A search was undertaken among 13 crystals of four elements for a minimum direct gap of 1.070 eV, within 0.100 eV. Candidates are treated individually, with PBE in GPAW. Before the present calculations, LDA had been used to relax the crystal structures. The search can draw on the mean atomic mass, which is known for each candidate and listed below.

```
candidate,mean atomic mass (u)
ZnPbTeSe (P3m1),120
B3SbAsP (P3m1),43
GaIn2AsP2 (Imm2),73
Zn3BeCd4Se8 (Pm),80
Zn3BeCd4S8 (Pm),57
TaAg3Sb2O9 (P-3m1),59
Mg2HfGeO6 (R3),40
Sc2AlGaO6 (P-6m2),28
BaSrTi2O6 (P4/mmm),42
ZrHfPb2O6 (P4/mmm),78
ZnCdW2O8 (P2),56
Ba2TaBiO6 (Fm-3m),76
Ga6Sb2As3P (Pmm2),76
```

The choice among the candidates draws on earlier results for crystals of four elements, in which those with a higher mean atomic mass mostly have a smaller minimum direct gap. The search started from B3SbAsP, for which the calculated minimum direct gap is 1.533 eV. Since the value exceeds the target, the next candidate was chosen with a higher mean atomic mass. This is ZnCdW2O8, at 56 u, and the result was 2.955 eV. The outcome for ZnCdW2O8 departs from the rule of thumb, as it moved away from the target. This shows that mean atomic mass alone does not decide the matter. The search goes on. Since the value exceeds the target, the next candidate was chosen with a higher mean atomic mass. This is Zn3BeCd4Se8, at 80 u, and the result was 1.063 eV. The result matches the target of 1.070 eV, so this is the crystal that was looked for.